It is asked which of 15 crystals of three elements has a mean nearest-neighbour distance of 2.2410 Å, within 0.0400 Å. The mean nearest-neighbour distance is calculated with MACE-MPA-0 in MACE for one candidate at a time.

The following table gives the mean atomic mass of the candidates, which is available before any calculation is made.

```
candidate  structure  mean atomic mass (u)
PdPtS2         P-3m1                    91
HgIrO3          Cmcm                    88
Ni2PdSn4          P1                   100
NaGa2Cd      Heusler                    69
HfMoN2         P-3m1                    76
Cu2PbO2     I4_1/amd                    73
BiSbS3          Immm                    85
Cu4Ag3Pt        Pmm2                    97
TiBeCo2      Heusler                    44
Ge2SiN4       spinel                    33
Ga2InAs3          R3                    80
Pb4TeS3         C2/m                   132
MgCo6Ge6      P6/mmm                    63
HfMoO5            Pm                    51
CoMoSi4       P4/mmm                    45
```

In earlier results for crystals of three elements, the mean nearest-neighbour distance mostly rises with the mean atomic mass, a higher mean atomic mass going with a larger mean nearest-neighbour distance. This trend guides the selection. The calculation is first performed for Cu2PbO2, yielding a mean nearest-neighbour distance of 1.9808 Å. Since the value falls short of the target, a candidate with a higher mean atomic mass is chosen, namely PdPtS2 (91 u). The calculation yields 2.5330 Å. A straight line through the last two points meets the target at a mean atomic mass of about 81 u. The candidate nearest to this among those left is Ga2InAs3 (80 u), which gives 2.5221 Å. This result is too high, so a crystal with a lower mean atomic mass is taken next: HfMoN2, with a mean atomic mass of 76 u. It gives 2.2461 Å. With this, the crystal that was sought has been found.